The goal here is to find the strain along [010] under uniaxial stress at which W3MoSe8 (Pmm2) has a band gap of 0.774 eV, within 0.020 eV. We answer this with PBE+D3(BJ), using GPAW. Calculations are available at -3, -1.5, 0, +1.5 and +3 % and at no other settings.

The search begins with a run at 0 %, which gives 0.804 eV.

This is too high, and a single run does not show which way to go. So a second run is made at -1.5 %. It gives 0.727 eV. The target 0.774 eV lies between the results for -1.5 % and 0 %, which are neighbouring settings, but neither result is within the tolerance. The closest is 0 %, with 0.804 eV. A straight line between the two results reaches the target at about -0.6 %.